Among 12 crystals of space group I2_12_12_1, we look for one with a mean nearest-neighbour distance of 1.43 Å, to within 0.02 Å. Candidates are calculated one after another with HSE06 in VASP. The mean atomic mass is already known for each candidate and is listed below.

| candidate | mean atomic mass (u) |
|---|---|
| ZnSnAsP | 72.50 |
| ZnSiAsP | 49.84 |
| MgZnC2N4 | 21.22 |
| ZnSiSbP | 61.55 |
| InAgTeSe | 107.32 |
| CuBSeS | 46.35 |
| ZnGeSbP | 72.69 |
| AlAuSeS | 83.75 |
| AlAgSeS | 61.47 |
| CdSiSbAs | 84.29 |
| MgSnAsP | 62.23 |
| MgSnBiP | 95.74 |

Among crystals of space group I2_12_12_1, a higher mean atomic mass has mostly gone with a larger mean nearest-neighbour distance in earlier results. The search uses this as a guide.

1. ZnSiAsP is calculated first and gives 2.32 Å.
2. Too high. Next is a crystal with a lower mean atomic mass, namely MgZnC2N4 (21.22 u), which gives 1.42 Å.

This is the crystal that was looked for. The search took two runs.